The goal was to identify which of 10 crystals that contain zirconium has a band gap of 5.5 eV to within 0.2 eV. For this purpose, the band gap was calculated with r2SCAN in VASP, one candidate after another. The structures entering the calculations were taken from an earlier relaxation with LDA. As a guide to the search, the table below lists the mean atomic mass of each candidate, which is already known.

| candidate | mean atomic mass (u) |
|---|---|
| Ba2ZrTiO6 (Amm2) | 51 |
| ZrSiO4 (I4_1/amd) | 31 |
| ZrMn2 (P6_3/mmc) | 67 |
| Sr2ZrSnS2O4 (I4/m) | 51 |
| ZrTiGe2 (Amm2) | 71 |
| ZrGeO4 (Pmmn) | 38 |
| NaLaZr2O6 (Fm-3m) | 44 |
| ZrZnIr4 (F-43m) | 154 |
| Ca2ZrSnO6 (P4/mmm) | 39 |
| ZrTiGe2O6 (P4/mmm) | 38 |

Earlier results for crystals that contain zirconium link a higher mean atomic mass to a smaller band gap in most cases, and this tendency served as a guide in choosing among them.

1. The initial calculation, for ZrZnIr4, gives 0.0 eV.
2. As the value lies below the target, the search continued with Ba2ZrTiO6, which has a lower mean atomic mass of 51 u and gives 3.2 eV.
3. The value falls short of the target, and we therefore selected ZrSiO4, whose mean atomic mass of 31 u is lower. Its calculation gives 5.4 eV.

With agreement within the tolerance, this crystal is the one sought, found after three runs.